## Data on Ca2CuBr2O2 (single layer): biaxial strain in its plane and the resulting work function

The work function of Ca2CuBr2O2 (single layer) is to be brought to 5.581 eV, within 0.005 eV, by adjusting the biaxial strain in its plane. Each setting is calculated with PBEsol using the unnamed plane-wave code. Calculations are available only at the following settings: 0, +0.8, +1.6 and +2.4 %.

The first setting tried is 0 %, and the value there is 5.536 eV.

The first run was made at a setting at one end of the range, and its value was too low, so only settings on one side remain. The next run therefore uses +0.8 %, which gives 5.578 eV. This value is acceptable, being within the tolerance, and the search concludes with two runs in all.